The aim is to find the biaxial strain in the (001) plane at which the density of ZrTi3Si4 (Pm) reaches 4.765 g/cm³, within 0.006 g/cm³. Calculations with PBEsol in VASP 6.6.1 are used. Runs can be made at -0.75, 0, +0.75 and +1.5 % and at no other settings.

The run at 0 % comes first and gives 4.722 g/cm³. The value so far is too low. Since stretching a crystal usually lowers its density, the next setting is -0.75 %, which gives 4.762 g/cm³. The result is within tolerance, which ends the search after two runs.